Here, 11 crystals of space group Pmmn are candidates, and the task is to find one whose mean nearest-neighbour distance is 2.5835 Å, within 0.0400 Å. Mean nearest-neighbour distance is calculated for each in turn with PBE in VASP. The mean atomic mass of each candidate is already known and is listed below.

```
candidate   mean atomic mass (u)
HfTiO4                      48.4
InSb                       118.3
AlSb                        74.4
ZrTiNb2Si4                  54.7
Pd4SiGe                     87.7
Sc4AlInN6                   33.8
InAs                        94.9
AuPd3Pt                    142.3
GaSb                        95.7
CdZnS2                      60.5
Nb2O5                       38.0
```

The choice is guided by earlier results for crystals of space group Pmmn: those with a higher mean atomic mass mostly have a larger mean nearest-neighbour distance.

GaSb is the first candidate. Its mean nearest-neighbour distance is 2.8964 Å.

Too high. Next comes AlSb, whose mean atomic mass is lower at 74.4 u, and it gives 2.8724 Å.

HfTiO4 follows, as its mean atomic mass of 48.4 u is lower and the last result was too high. The result is 1.9809 Å.

The last two results, joined by a straight line, suggest a mean atomic mass near 66.0 u. Next is CdZnS2 (60.5 u), the closest remaining, with 2.5707 Å.

That value lies within the tolerance, and the search among crystals ends here after four runs.